Using SevenNet 0.13.0 with SevenNet-0+D3(BJ), the workflow calculates the Young's modulus of 11 crystals with the cubic perovskite structure one by one until it finds a value of 47 GPa, within 10 GPa.

For each candidate, the volume per atom is known from previous calculations. The values are as follows.

```
candidate,volume per atom (Å³)
BaHfS3,24.48
BaLiCl3,22.98
YAlO3,10.06
KTaO3,12.89
CsSnI3,46.71
BaSnO3,14.41
BaLiH3,12.30
CsSrI3,51.60
BaLiF3,12.99
CsPbI3,50.04
CsBaI3,57.36
```

In earlier results for crystals with the cubic perovskite structure, crystals whose volume per atom is larger mostly have a Young's modulus that is lower, which serves as a guide for the selection. Beginning with BaLiF3, the workflow obtains a Young's modulus of 97 GPa. This is too high, so the next candidate should have a larger volume per atom. The choice is BaLiCl3, whose volume per atom is 22.98 Å³, and it gives 49 GPa. Since the result lies within the tolerance around the target of 47 GPa, this crystal is the one sought, and the search is complete.